# Selecting a crystal with a set band gap from crystals of space group I-4

Goal: a band gap of 0.92 eV, within 0.10 eV, among 11 crystals of space group I-4. One candidate per run, calculated with PW91 in SIESTA 5.4.2.

The mean atomic mass of each candidate is already known:

```
candidate  mean atomic mass (u)
AlIn2SbN4                 54.30
Ga2CdSe4                  81.11
Ga2HgSe4                  93.70
SrCaScVO6                 31.96
BPO4                      17.63
Zr2SiGeO8                 34.26
CaGa2Se4                  70.77
Si5GeN8                   23.22
AlIn2BN4                  40.43
AlIn4P5                   64.11
Ga4SbAsP2                 67.19
```

Within crystals of space group I-4, candidates with a higher mean atomic mass have mostly shown a smaller band gap in earlier results, which directs the selection.

The search starts with Si5GeN8, whose band gap comes out as 3.37 eV.

This is too high, so the next candidate has a higher mean atomic mass: AlIn4P5, with 64.11 u. It gives 0.93 eV.

This crystal is the match, found after two runs.